In this exercise, the shear modulus of 9 crystals of space group Cm that contain nitrogen is calculated candidate by candidate with PET-MAD-S 1.6+D3(BJ) in UPET, until one is found at 83.11 GPa within 4.00 GPa.

The formation energy of each candidate is known from earlier calculations and is listed in the following table.

| candidate | formation energy (eV/atom) |
|---|---|
| Sc3Al2InN6 | -1.56 |
| InB5PN5 | -0.95 |
| Sc4AlGaIn2N8 | -1.34 |
| Sc2AlIn3N6 | -0.95 |
| YScN2 | -2.13 |
| AlB2PN2 | -0.64 |
| YAlGaN3 | -1.40 |
| Y3Sc2GaN6 | -1.76 |
| Sc4AlIn3N8 | -1.30 |

Earlier results for crystals of space group Cm that contain nitrogen show that those with a higher formation energy mostly have a lower shear modulus. This guides the choice of the next candidate.

The first candidate is YScN2. Its shear modulus comes out as 138.21 GPa.

Too high a value calls for a higher formation energy. The next candidate is YAlGaN3, at -1.40 eV/atom, and it yields 75.33 GPa.

A straight line through the last two results puts the target at a formation energy of about -1.49 eV/atom. Of the remaining candidates, Sc3Al2InN6 comes nearest (-1.56 eV/atom), and it gives 123.66 GPa.

The closest result of the search was 75.33 GPa, obtained for YAlGaN3. It does not complete the exercise, however. The rule applied throughout, combined with the results so far, confines the wanted formation energy to the interval from -1.56 eV/atom to -1.40 eV/atom, and no untried candidate has a value there. After three runs, the search is ended without a crystal being found.